# Crystals of four elements: selection by minimum direct gap

Among 10 crystals of four elements, a crystal is sought whose minimum direct gap equals 3.02 eV, within 0.07 eV. Each candidate is calculated in turn with r2SCAN in the unnamed plane-wave code.

Each candidate's volume per atom, from earlier calculations, appears in the table below.

```
candidate,volume per atom (Å³)
GaBiTeO6 (P312),12.8
Al5AsP3N (R3m),18.8
ZnAlSbTe (R3m),29.0
Ba3HfTi2O9 (P-3m1),13.3
BaHf2PbO6 (Imm2),14.5
TaPb2BiO6 (Amm2),16.9
Li2CdSiSe4 (I-4),24.3
KScTi2O6 (Amm2),11.8
AlGa3As2P2 (Cm),21.5
SrPtTeO6 (P312),14.2
```

For crystals of four elements, earlier results indicate that the minimum direct gap is mostly smaller where the volume per atom is larger. This trend guides the choice.

The first candidate is Ba3HfTi2O9, with a calculated minimum direct gap of 2.73 eV.

Since the result falls short of the target, the next candidate is KScTi2O6, with a smaller volume per atom of 11.8 Å³. Its result is 3.49 eV.

The last two results, on a straight line, point to a volume per atom near 12.7 Å³. Among the candidates not yet calculated, GaBiTeO6 (12.8 Å³) lies nearest and gives 3.00 eV.

In total three runs were needed to find the crystal that was looked for.